Here is the search for a transverse speed of sound of 4.7 km/s, within 0.1 km/s, among 10 crystals that contain niobium. The transverse speed of sound was calculated for one candidate at a time, with MACE-MPA-0 in MACE.

The table below gives the volume per atom for each candidate, taken from earlier calculations.

```
candidate          volume per atom (Å³)
Nb2S5 (I4/mmm)                   35.282
NbN (WC type)                    10.914
Nb2Co3Ir3 (P-4m2)                13.816
TaNbC2 (P4/nmm)                  11.319
HfTi2NbO8 (P2)                   12.891
Na2NbSbO6 (R3)                   13.547
SrCaNb2O6 (Fm-3m)                13.368
NbAl5Rh4 (P4/mmm)                14.131
TaNbN (Cm)                       13.687
ZrHf2NbO8 (P2)                   14.166
```

Within crystals that contain niobium, earlier results point to a lower transverse speed of sound for those with a larger volume per atom in most cases, so I used that as a guide.

First up was TaNbC2, at 4.2 km/s. With the result too low, I turned to NbN, which has a smaller volume per atom (10.914 Å³), and obtained 4.7 km/s. This crystal fits the target, so no further candidates needed checking.